Goal: find among 10 crystals of three elements a crystal whose Young's modulus is 44.8 GPa, within 10.0 GPa. Each candidate was calculated separately with PET-MAD-S 1.6 in UPET 0.3.1.

Each candidate's volume per atom had been calculated earlier. These values are given below.

| candidate | structure | volume per atom (Å³) |
|---|---|---|
| Mo2SbP | P-6m2 | 16.827 |
| Ti2NbN3 | P-3m1 | 9.929 |
| Cu4PdSn | F-43m | 13.623 |
| Zr4W3N7 | C2/m | 11.489 |
| NaAlGa3 | P6/mmm | 19.446 |
| MgHg4S5 | I-4 | 25.436 |
| MgCu4S5 | I-4 | 18.193 |
| SiGe5N8 | R-3m | 9.573 |
| MoSiC2 | P-4m2 | 11.675 |
| Nb2PbO6 | P-31m | 14.551 |

The choice followed earlier results for crystals of three elements, in which a larger volume per atom was mostly accompanied by a lower Young's modulus.

First calculated was Ti2NbN3, with a Young's modulus of 343.8 GPa. This was too high, so a crystal with a larger volume per atom came next: NaAlGa3, whose volume per atom is 19.446 Å³. It gave 31.6 GPa. The last two results, on a straight line, pointed to a volume per atom of about 19.044 Å³. Among those left, MgCu4S5 (18.193 Å³) was nearest. Its result was 47.4 GPa. This crystal met 44.8 GPa, which ended the search after three runs.